## Choice of share of Te replaced by Se for a set lattice parameter b of Cd4HgTe5 (Imm2)

Which share of Te replaced by Se gives Cd4HgTe5 (Imm2) a lattice parameter b of 21.5234 Å? The tolerance is 0.0700 Å. Runs with PBEsol in VASP settle this. The permitted settings are 0, 40, 60, 80 and 100 %. Runs at other settings are not possible.

A first calculation at 80 % yields 21.8587 Å. The value is too high. One run gives no direction. The second run, at 60 %, yields 22.1392 Å. The last change made matters worse. The setting 100 % lies on the other side. It yields 21.5659 Å. The result matches the target of 21.5234 Å within the tolerance. The search stops after three runs.